**Search over strain along [010] under uniaxial stress for a chosen volume per atom of GaIn2Sb3 (Imm2)**

The target was a volume per atom of 32.43 Å³ for GaIn2Sb3 (Imm2), within 0.02 Å³, reached by varying the strain along [010] under uniaxial stress. The calculations used PBEsol in GPAW. Runs were possible only at -0.8, 0, +0.8 and +1.6 %.

A first calculation at 0 % returned 32.27 Å³. The value so far was too low. Since stretching a crystal usually gives it more volume, the next run used +1.6 %, which gave 32.50 Å³. A straight line through the two latest runs gave about +1.11 % for the target, so the next run was at +0.8 %, the closest available. It gave 32.38 Å³. Results for the neighbouring settings +0.8 % and +1.6 % fell on either side of 32.43 Å³, both outside the tolerance, so no setting was found. Interpolating linearly gave about +1.13 %. The closest run was +0.8 %, with 32.38 Å³.